The target is a density of 5.3 g/cm³ ± 0.1 g/cm³ for PbAs2S4 (Pnma). The required pressure is found from PET-OMat-S runs in UPET 0.3.1. The accessible settings are restricted to 0, 2, 4 and 8 GPa.

A first calculation at 8 GPa yields 5.8 g/cm³. Because pressure raises the density, a value that is too high points to 4 GPa. It gives 5.5 g/cm³.

Linear estimation puts the target at about 1.3 GPa. The nearest setting available is 2 GPa, giving 5.2 g/cm³. This is within tolerance, and the search ends.